Share of Ta replaced by Ti as a route to a target density in TaC (rock salt)

To find the share of Ta replaced by Ti that brings the density of TaC (rock salt) to 4.74 g/cm³ within 0.50 g/cm³, runs with PBEsol in VASP 6.6.1 are made at several settings. Runs could be performed at 0, 25, 50, 75 and 100 % and at no other settings.

The first run, at 75 %, gives 7.58 g/cm³.

The value exceeds the target, and with only one run the direction is unknown. A second run at 100 % gives 5.02 g/cm³.

That result is within the tolerance, and no further runs were needed.